For PdPtAs4 (P-1), the thickness of a film with (100) faces is sought that brings the surface energy to 0.665 J/m², within 0.030 J/m², using PET-OMAD-S calculations in UPET. The accessible settings are limited to 4.2, 8.4, 12.6 and 16.7 Å.

The first run, at 16.7 Å, gives 1.190 J/m². Starting from an end of the range gave a value that was too high. All remaining settings lie on one side, and 12.6 Å is next. The result is 1.189 J/m². That moved toward the target but fell short, so the search continues to 4.2 Å, which gives 0.672 J/m². This is within the tolerance, so the search ends.